Here, 14 films that contain yttrium are candidates, and the task is to find one whose electron affinity is 2.062 eV, within 0.070 eV. Electron affinity is calculated for each in turn with PBEsol in Quantum ESPRESSO.

Each candidate's band gap, known from earlier calculations, is given in the following table.

```
candidate,crystal structure,film,band gap (eV)
YAuO2(10-10),P6_3/mmc,9.2 Å,2.6
YAl2InN4(11-20),R3m,4.7 Å,1.0
YScO3(010),P2_1/m,7.5 Å,3.4
Y2ScGaN4(11-20),–,"8 Å, Ga at the surface",1.4
Y2Sc2InN5(110),I4mm,4.7 Å,0.6
YN(001),–,"7 Å, Y at the surface",0.2
Y2HfGeO7(010),Cm,9.3 Å,3.7
YSc4N5(100),I4/m,10.8 Å,0.2
YZnPO(11-20),R-3m,5.8 Å,1.2
YTeF(11-20),R-3m,8.2 Å,1.1
Y2Al5In3N10(11-20),–,"8 Å, Y at the surface",1.5
LaYO3(11-20),P-3m1,7.6 Å,2.7
LaYS3(11-20),P3m1,6.7 Å,2.0
YScAlN3(11-20),P3m1,4.8 Å,0.6
```

In earlier results for films that contain yttrium, crystals with a larger band gap mostly show a smaller electron affinity, and the candidates are chosen accordingly.

1. YSc4N5(100) is the first candidate. Its electron affinity is 3.300 eV.
2. Since the result is too high, YAuO2(10-10) is chosen for its larger band gap (2.6 eV). It gives 2.814 eV.
3. Y2HfGeO7(010) follows, as its band gap of 3.7 eV is larger and the last result was too high. The result is 2.088 eV.

The search is complete, since this crystal's result is within the tolerance.